The aim here is a density of 4.73 g/cm³ for LiNbO3 (R-3c), to within 0.01 g/cm³, by adjusting the biaxial strain in the (11-20) plane. Each trial is a calculation with PET-OMAD-S in UPET 0.3.1. The calculations can only be carried out at a fixed set of settings, namely -1.5, -1, -0.5 and 0 %.

The first run, at −1 %, gives 4.70 g/cm³. The value so far is too low. Since stretching a crystal usually lowers its density, the next setting to try is −1.5 %, on the side this points to. It gives 4.74 g/cm³. That result lies within the tolerance, and the search ends here, after two runs. Interpolated between the runs, the point of exactly 4.73 g/cm³ lies near −1.375 %.